Here the task is to find which biaxial strain in the (0001) plane gives Mg (hcp) a volume per atom of 23.679 Å³, within 0.100 Å³, and MEAM calculations in LAMMPS 22 Jul 2025 do the work. What we have to work with is a fixed set of settings, namely -3, -1.5, 0, +1.5 and +3 %.

Our opening run at 0 % yields 23.174 Å³.

What we have so far is too low. Physics helps here: stretching a crystal usually gives it more volume. Following that, the next setting is +3 %, and it gives 24.129 Å³.

From the last two runs, a straight line suggests about +1.6 %. So +1.5 % is next, being the nearest we have, and it comes out at 23.654 Å³.

That is close enough, and with three runs made the search is finished.